Search over thickness of a film with (001) faces for a target density of states near the Fermi level in Rh (fcc)

For Rh (fcc), we look for the thickness of a film with (001) faces that gives a density of states near the Fermi level of 1.464 states/eV per atom within 0.005 states/eV per atom, using r2SCAN calculations in VASP 6.6.1. We restrict the calculations to the settings 5.7, 9.4, 13.2 and 17 Å, since the setup admits no others.

At 5.7 Å, the first calculation yields 1.479 states/eV per atom. An extreme setting opens the search, and its result exceeds the target. The remaining candidates therefore all lie on one side. The protocol now runs 13.2 Å and records 1.391 states/eV per atom.

With the target bracketed by 5.7 Å and 13.2 Å, we test 9.4 Å in between and find 1.467 states/eV per atom. This lies within the tolerance, and the search ends after three runs.